For MgSn5O6 (Cm), the pressure is varied until the lattice parameter a reaches 9.288 Å, within 0.090 Å. Each value comes from MACE-MPA-0+D3(BJ) in MACE. Runs are restricted to 0, 5, 10 and 20 GPa, and no other settings can be requested.

We start at 0 GPa and obtain 11.157 Å. The value so far is too high. Since pressure usually shortens the lattice parameters, the next setting is 10 GPa, which gives 9.961 Å. A linear estimate from the last two points puts the target near 15.6 GPa. We run at 20 GPa, the closest setting, and get 9.348 Å. This meets the target of 9.288 Å within tolerance, and the search ends after three runs in total.